For MgGeN2 (R3m), we seek the thickness of a film with (11-20) faces giving an ionisation energy of 5.321 eV, with a tolerance of 0.005 eV, from LDA calculations carried out in CP2K 2026.2. The geometries entering these calculations had been relaxed with PBEsol. Calculations are available only at 4.8, 6.4, 8 and 9.6 Å.

The calculation at 8 Å, the starting point, gives 5.213 eV. Since the result falls short of the target and the direction of change is not yet known, a second run follows at 4.8 Å, yielding 5.332 eV. The target falls between the values at 4.8 Å and 8 Å. A run at the intermediate setting 6.4 Å gives 5.320 eV. This result lies within the tolerance, which ends the search after three runs.